The question here is simple: which share of Zn replaced by Cd gives ZnO (wurtzite) a mean nearest-neighbour distance of 2.03 Å, to within 0.01 Å? We answer it step by step with r2SCAN calculations in VASP. Each calculation has to use one of the settings listed here: 0, 33.3, 50, 83.3 and 100 %.

Our first calculation is at 83.3 %. The result is 2.10 Å. This is above the target. To see which way to move, we need a second run, so we try 100 % and get 2.20 Å. The result moved away from the target, so we turn round and try 33.3 %, which gives 2.01 Å. Because the target sits between the results at 33.3 % and 83.3 %, we run at 50 % next. The result is 2.03 Å. That is close enough. The answer is 50 %, giving 2.03 Å, found in four runs.